For Sc2InN3 (P2_1/m), we look for the share of Sc replaced by Ga that gives a formation energy of -0.25 eV/atom (within 0.06 eV/atom). Calculations with PET-OMat-S in UPET will tell us. The available settings are 0, 25, 50, 75 and 100 %. No values in between can be computed here.

We start at 50 %. The result is -0.52 eV/atom. We are too low, and one point says nothing about the slope. Next we run at 0 %, and get -1.20 eV/atom.

A linear estimate gives about 70 %. We pick 75 %, the closest available setting. The run gives -0.21 eV/atom. The result lies within the tolerance. The search is over after three runs.